Problem: at which biaxial strain in the (110) plane does the volume per atom of ZrW2 (cubic Laves) reach 18.606 Å³, within 0.020 Å³? I answer this with MACE-MPA-0 calculations in MACE. Only the following settings can be computed: -1, -0.5, 0, +0.5 and +1 %.

The first run, at 0 %, gives 18.816 Å³. The result is too high. I know that stretching a crystal usually gives it more volume, so the next setting is -1 %. It gives 18.613 Å³. That is close enough to the target of 18.606 Å³, and I stop.